**Matching a wanted formation energy within crystals of space group Immm**

The goal is a formation energy of -0.8801 eV/atom, with a tolerance of 0.0700 eV/atom. We go through 12 crystals of space group Immm one at a time and calculate the formation energy with PBEsol in VASP.

The following table lists the volume per atom for each candidate, taken from earlier calculations.

| candidate | volume per atom (Å³) |
|---|---|
| Al3CoPtRh | 12.9 |
| Co2PtSi6 | 13.5 |
| Ti3Nb2N5 | 9.8 |
| TiNbB4 | 8.7 |
| Hf2SN2 | 16.2 |
| Co2PtGe6 | 15.7 |
| Sb2Te3 | 30.6 |
| Co2PdSi6 | 13.5 |
| Hf2SnO6 | 10.7 |
| Nb3CN2 | 10.7 |
| Ga4W | 16.8 |
| Mg2SnSe3 | 22.6 |

For crystals of space group Immm, earlier results indicate that the volume per atom and the formation energy mostly rise together. The search therefore picks candidates by their volume per atom.

A calculation on Ti3Nb2N5 opens the search and returns -1.6651 eV/atom.

Since the value is too low, the next choice is Co2PtGe6, with a larger volume per atom of 15.7 Å³. The calculation returns -0.2597 eV/atom.

A linear estimate from the last two results points to a volume per atom near 13.1 Å³. The closest remaining candidate is Al3CoPtRh, at 12.9 Å³, and it yields -0.8758 eV/atom.

With this result, the crystal matches the target, and the search finishes.